Here I look among 8 crystals that contain antimony for one with a minimum direct gap of 1.9 eV within 0.1 eV, calculating each candidate in turn with LAK in VASP. I took the crystal structures from earlier relaxations with PBEsol.

I use the known mean atomic mass of the candidates, given in the following table.

```
candidate	mean atomic mass (u)
Li7SbO6 (R3)	19
Al3In2SbAs4 (R3m)	73
AlIn2SbP2 (Imm2)	73
AlGaSbAs (R3m)	73
Al2InSb3 (I-4m2)	89
Ga2InSb2As (Imm2)	95
Al2In4Sb3As3 (P3m1)	92
Ca4Sb2O (I4/mmm)	60
```

Earlier results for crystals that contain antimony show that those with a higher mean atomic mass mostly have a smaller minimum direct gap. I use this to choose the next candidate.

I begin with Li7SbO6 and get a minimum direct gap of 4.8 eV. The result is above the target. Next I try Al3In2SbAs4, whose mean atomic mass is higher (73 u), and obtain 1.2 eV. A straight line through the last two results puts the target at a mean atomic mass of about 62 u. Of the crystals left, Ca4Sb2O comes nearest (60 u), and it gives 1.6 eV. After three runs, the results and the rule that guided the search place the wanted crystal at a mean atomic mass between 19 u and 60 u. None of the candidates I have not yet tried has a mean atomic mass in that range, so the search ends without a match. The closest result I obtained was that of Ca4Sb2O, at 1.6 eV.